Target: a minimum direct gap of 2.223 eV for SnC (P6_3mc), within 0.008 eV. Calculations with LDA in CP2K 2026.2 search over strain along [0001] under uniaxial stress. The search is limited to runs at 0, +0.5, +1 and +1.5 %.

At 0 %, the result is 2.277 eV. The first run used the extreme setting and gave a value that is too high, so only settings on one side remain. The next is +0.5 %, which gives 2.226 eV. The result lies within tolerance, and the search is complete after two runs.